Selection from tungsten-doped crystals by change in volume per atom

Using MACE with MACE-MPA-0, the change in volume per atom was computed candidate by candidate to find which of 8 tungsten-doped crystals comes to −0.637 % within 0.050 %.

From earlier calculations, the distance to the site's neighbours is already known for every candidate. These values are collected below.

<table>
<tr><th>candidate</th><th>crystal structure</th><th>defect</th><th>mean distance to neighbours (Å)</th></tr>
<tr><td>TaAl3</td><td>I4/mmm</td><td>W-doped, cell of 36 atoms</td><td>2.78</td></tr>
<tr><td>TaNbB2O8</td><td>I-4m2</td><td>W-doped, cell of 48 atoms</td><td>2.10</td></tr>
<tr><td>Ta2GaC</td><td>P6_3/mmc</td><td>W-doped, cell of 32 atoms</td><td>2.16</td></tr>
<tr><td>YTaO4</td><td>P2/c</td><td>W-doped, cell of 24 atoms</td><td>2.03</td></tr>
<tr><td>VO2</td><td>P4_2/mnm</td><td>W-doped, cell of 24 atoms</td><td>1.95</td></tr>
<tr><td>LuYTa2O8</td><td>C2</td><td>W-doped, cell of 24 atoms</td><td>1.94</td></tr>
<tr><td>Zr2HfTiN4</td><td>P2/m</td><td>W-doped, cell of 32 atoms</td><td>2.26</td></tr>
<tr><td>HfO2</td><td>P2_1/c</td><td>W-doped, cell of 24 atoms</td><td>2.16</td></tr>
</table>

Earlier results for tungsten-doped crystals show that those with a larger distance to the site's neighbours mostly have a smaller change in volume per atom. This trend guided the choice of candidates. The first candidate is W-doped VO2, with a calculated change in volume per atom of 3.498 %. As the value is above the target, W-doped TaAl3 is chosen next for its larger distance to the site's neighbours of 2.78 Å, and it gives −0.740 %. Since the value falls short, a candidate with a smaller distance to the site's neighbours comes next. That is W-doped Zr2HfTiN4 (2.26 Å), which gives −1.177 %. Contrary to the rule of thumb, the value for W-doped Zr2HfTiN4 lies further from the target, which indicates that the distance to the site's neighbours alone does not decide the outcome. Since the value is below the target, the next choice is W-doped Ta2GaC, whose distance to the site's neighbours is smaller at 2.16 Å. The result is −0.633 %. Because this result lies within the tolerance, this crystal is the one sought, identified after four runs.